## Which of the crystals that contain zinc has the wanted minimum direct gap

Question: which of these 10 crystals that contain zinc reaches a minimum direct gap of 1.86 eV, within 0.07 eV? I answer it by calculating candidates one by one with PBEsol in VASP. I start from the formation energies found in earlier calculations, listed here for each candidate.

| candidate | formation energy (eV/atom) |
|---|---|
| ZnCd2Te3 (Imm2) | -0.3801 |
| ZnCd3Te2Se2 (P3m1) | -0.4578 |
| ZnBe3SO3 (Pm) | -1.9188 |
| Mg2Zn3Te5 (Imm2) | -0.5536 |
| MgZn2S3 (I-4m2) | -1.0033 |
| CaZnO2 (P-4m2) | -2.1390 |
| Mg2ZnCdO4 (P4/mmm) | -1.9164 |
| Zn3HgTe4 (Cm) | -0.3177 |
| Zn3SeS2 (R3) | -0.7538 |
| Sr2Zn3As2O2 (I4/mmm) | -1.3437 |

Among crystals that contain zinc, a higher formation energy has mostly gone with a smaller minimum direct gap in earlier results, and this guides my choice. First I calculate ZnBe3SO3: 1.40 eV. The result is below the target. Next I try CaZnO2, whose formation energy is lower (-2.1390 eV/atom), and obtain 1.85 eV. That is within tolerance: 1.85 eV for CaZnO2. I made two runs to get here.